Adjusting the strain along [010] under uniaxial stress until SiGe (Pnma) has the required volume per atom

Which strain along [010] under uniaxial stress puts the volume per atom of SiGe (Pnma) at 23.423 Å³, within 0.020 Å³? Calculations with GFN1-xTB in tblite settle it. Runs are only available at 0, +1, +2 and +3 %.

Starting at 0 %: 23.105 Å³. The value is too low, and since stretching a crystal usually gives it more volume, the next run uses +2 %. It gives 23.321 Å³. A linear estimate from the last two runs points to about +2.9 %, so I ran the nearest setting, +3 %: 23.424 Å³. This is within the tolerance, and the search is done.